Adjusting pressure to reach a chosen c-axis product of resistivity and mean free path in ZrAg (P4/nmm)

The question was at which pressure the c-axis product of resistivity and mean free path of ZrAg (P4/nmm) came to 15.00 ×10⁻¹⁶ Ω m², within 0.05 ×10⁻¹⁶ Ω m². This was answered by PBEsol calculations in the unnamed code. Only the settings 0, 3, 6, 9 and 12 GPa were available for runs.

Started at 0 GPa. Result: 15.45 ×10⁻¹⁶ Ω m².

The first run had used a setting at one end of the range, and its result was too high. Only settings on one side were left, so 3 GPa came next. It gave 15.27 ×10⁻¹⁶ Ω m².

Since the last step had not gone far enough, the next run went further, to 6 GPa, and gave 14.98 ×10⁻¹⁶ Ω m².

The result lay within the tolerance, so the search stopped there.

Between the runs, interpolation gave about 5.79 GPa as the setting for exactly 15.00 ×10⁻¹⁶ Ω m².